Screening crystals that contain platinum for a target density

Target density 7.5 g/cm³, tolerance 0.3 g/cm³, among 10 crystals that contain platinum. Calculations one candidate at a time, PET-MAD-S 1.6 in UPET.

The table gives the known mean atomic mass of each candidate.

```json
[
  {"candidate": "Ta4PtSnC4", "structure": "P3m1", "mean atomic mass (u)": 108.56},
  {"candidate": "AgPtW3Mo3", "structure": "Pmmm", "mean atomic mass (u)": 142.79},
  {"candidate": "Al4Cu3Pt", "structure": "P4/mmm", "mean atomic mass (u)": 61.71},
  {"candidate": "CoPtW2P2", "structure": "Pmn2_1", "mean atomic mass (u)": 113.94},
  {"candidate": "PdPtSi4", "structure": "R-3m", "mean atomic mass (u)": 68.97},
  {"candidate": "PdPtSiGe", "structure": "Pmn2_1", "mean atomic mass (u)": 100.55},
  {"candidate": "Mg2PdPt", "structure": "C2/m", "mean atomic mass (u)": 87.53},
  {"candidate": "NbPtSi2", "structure": "Pmmm", "mean atomic mass (u)": 86.04},
  {"candidate": "PtIr3", "structure": "P6_3/mmc", "mean atomic mass (u)": 192.94},
  {"candidate": "LaYPt4Pb4", "structure": "P4mm", "mean atomic mass (u)": 183.69}
]
```

For crystals that contain platinum, mean atomic mass and density have mostly risen together in earlier results: a higher mean atomic mass, a higher density. Candidates are picked accordingly.

Run 1: CoPtW2P2. Result 14.3 g/cm³. Since the value is above the target, Al4Cu3Pt follows, with its lower mean atomic mass of 61.71 u. It gives 7.6 g/cm³. This crystal meets the target within tolerance, found after two runs. End of search.